### Finding the thickness of a film with (010) faces that gives WP2 (Cmc2_1) the mean nearest-neighbour distance we want

At which thickness of a film with (010) faces does WP2 (Cmc2_1) reach a mean nearest-neighbour distance of 2.274 Å, within 0.001 Å? I worked this out with PBEsol calculations in VASP 6.6.1. Keep in mind that the calculations can only be done at 5.6, 11.1, 16.7 and 22.3 Å.

First I tried 22.3 Å and got 2.270 Å. Because the starting run was at the edge of the settings and fell short, the candidates narrowed to one side. Running 16.7 Å gave 2.272 Å. Right direction, not far enough. Going on to 11.1 Å gave 2.274 Å. With that, the target of 2.274 Å is met within the tolerance, and the search is done.